The aim was to find which of 13 single layers had an effective electron mass of 0.20 mₑ, within 0.02 mₑ. The effective electron mass was calculated for one candidate at a time with rev-vdW-DF2 in VASP. For reference, the candidates' band gaps from earlier calculations were as follows.

| candidate | band gap (eV) |
|---|---|
| Sb2Se3 | 0.8 |
| GeI2 | 2.1 |
| CdCl2 | 3.8 |
| BAs | 0.8 |
| WMo3O12 | 1.1 |
| GeO | 2.2 |
| NiH2O2 | 0.7 |
| LiH2NO3 | 2.5 |
| Bi2Sb2Te5S | 0.7 |
| W4Se7S | 1.6 |
| In4Te2SeS | 0.9 |
| Ge2PBr | 1.2 |
| WMoTe2S2 | 1.3 |

The choice of candidates followed a trend seen in earlier results for single layers: where the band gap was larger, the effective electron mass was mostly larger as well.

Candidate 1, WMoTe2S2, gave an effective electron mass of 0.50 mₑ. Since the value exceeded the target, In4Te2SeS was chosen for its smaller band gap of 0.9 eV. Its result was 0.19 mₑ. The match was found here, after two runs.